For ScInN2 (R-3m), the question was which biaxial strain in the (0001) plane would bring the electronic permittivity to 9.08, within 0.02. Runs with PBEsol in the unnamed plane-wave code were made to settle it. Runs could be carried out only at -1.6, -0.8, 0, +0.8 and +1.6 %, so the search was restricted to these settings.

The search started with a run at +0.8 %, which gave 9.21. As the first value was too high and its trend unknown, a second run was made at 0 %, which gave 9.11.

Since the last step had not gone far enough, we continued to -1.6 %, which gave 8.96. The runs at -1.6 % and 0 % fell on either side of the target. A run at -0.8 %, between them, gave 9.03. The settings -0.8 % and 0 % were neighbours, and the target of 9.08 lay between their results. Neither result fell within the tolerance, so the search ended without a match. The closer of the two was 0 %, with 9.11. A straight line between the two results reached the target at about -0.30 %.